The question is which biaxial strain in the (001) plane brings the mean nearest-neighbour distance of Ni4SiGeO8 (F-43m) to 1.8180 Å, within 0.0020 Å. Each run uses PBE in Quantum ESPRESSO 7.5. Only the settings -4.5, -3, -1.5 and 0 % are available for runs.

At 0 %, the result is 1.8294 Å. The current value is too high. As stretching a crystal usually moves its atoms apart, the search steps to -3 % and obtains 1.8069 Å.

The last two runs, joined by a straight line, point to about -1.5 %. -1.5 % is the closest available and gives 1.8180 Å. That meets the target of 1.8180 Å within tolerance. The search stops here, after three runs.